Finding the strain along [010] under uniaxial stress at which Si2GeSnC2 (Cm) reaches a chosen volume per atom

At what strain along [010] under uniaxial stress does the volume per atom of Si2GeSnC2 (Cm) come to 15.77 Å³, within 0.01 Å³? Calculations with optB88-vdW in CP2K 2026.2 will settle this. We should keep in mind that runs can only be made at the following settings: 0, +0.5, +1 and +1.5 %.

We begin at 0 % and obtain 15.67 Å³. The value so far is too low. Since stretching a crystal usually gives it more volume, the next setting should lie on the side this indicates, and so we take +0.5 %, which gives 15.72 Å³. Treating the last two runs as lying on a straight line, the target falls at about +1.00 %. At +1 %, the nearest available setting, we find 15.77 Å³. This result is within the tolerance, so the search is finished.